Finding the pressure that gives Hf2TiO6 (I4/mmm) a target band gap

The search looks for the pressure that brings the band gap of Hf2TiO6 (I4/mmm) to 1.61 eV within 0.01 eV, using PBE calculations in CP2K. Geometries were relaxed with PBEsol in a preceding step. Runs are possible only at 0, 4, 8 and 16 GPa.

Starting at 0 GPa, the result is 1.51 eV.

The first run used an end of the available range and gave a value below the target. Only settings on one side remain, so 8 GPa is run next. It gives 1.56 eV.

Drawing a straight line through the last two runs puts the target at about 16.0 GPa. The run at 16 GPa, nearest to it, gives 1.61 eV.

The target is met at 16 GPa, with 1.61 eV.